Calculations with PBEsol in GPAW serve to establish the biaxial strain in the (100) plane at which TaNbSb2 (Imm2) attains a density of 10.37 g/cm³, within 0.01 g/cm³. The available runs are restricted to the settings -1.6, -0.8, 0, +0.8 and +1.6 %.

The search starts at 0 %, where the result is 10.43 g/cm³. It is known that stretching a crystal usually lowers its density. With the present value too high, the appropriate next setting is +1.6 %, and it gives 10.30 g/cm³. A linear estimate from the last two runs places the target near +0.74 %. The closest setting available, +0.8 %, yields 10.37 g/cm³. The result agrees with the target of 10.37 g/cm³ within the tolerance, so no further run is needed.

A record of all runs, in the sequence performed, is given in the table below.

| strain (%) | density (g/cm³) |
|---|---|
| 0 | 10.43 |
| 1.6 | 10.30 |
| 0.8 | 10.37 |